# The band gap of crystals that contain magnesium: locating a chosen value

Which of 13 crystals that contain magnesium has a band gap of 2.598 eV, within 0.200 eV? The band gap is calculated with PBEsol in GPAW for one candidate at a time. All structures had first been relaxed with PBE. Each candidate's mean atomic mass is known beforehand and appears in the table below.

```json
[
  {"candidate": "MgIn3Pt2 (R3m)", "mean atomic mass (u)": 126},
  {"candidate": "Mg2Cd2HgTe5 (P3m1)", "mean atomic mass (u)": 111},
  {"candidate": "Mg4MnS5 (P3m1)", "mean atomic mass (u)": 31},
  {"candidate": "MgHf2CdO6 (R3)", "mean atomic mass (u)": 59},
  {"candidate": "MgZn2 (cubic Laves)", "mean atomic mass (u)": 52},
  {"candidate": "MgZnPb6Te8 (P2/m)", "mean atomic mass (u)": 147},
  {"candidate": "MgPtAs2 (R3m)", "mean atomic mass (u)": 92},
  {"candidate": "MgPbS2 (P4/mmm)", "mean atomic mass (u)": 74},
  {"candidate": "Sr3MgNb2O9 (P-3m1)", "mean atomic mass (u)": 41},
  {"candidate": "MgGeP2 (I-42d)", "mean atomic mass (u)": 40},
  {"candidate": "CsMgCl3 (P6_3/mmc)", "mean atomic mass (u)": 53},
  {"candidate": "MgNb2O6 (P-42_1m)", "mean atomic mass (u)": 34},
  {"candidate": "RbNaMg2F6 (P4/mmm)", "mean atomic mass (u)": 27}
]
```

For crystals that contain magnesium, earlier results indicate that the band gap is mostly smaller where the mean atomic mass is higher. The search uses this as a guide. The search starts with MgPtAs2, which gives 0.000 eV. That is too low, so a crystal with a lower mean atomic mass comes next: Sr3MgNb2O9, whose mean atomic mass is 41 u. It gives 2.728 eV. This ends the search: Sr3MgNb2O9 gives 2.728 eV, after two runs.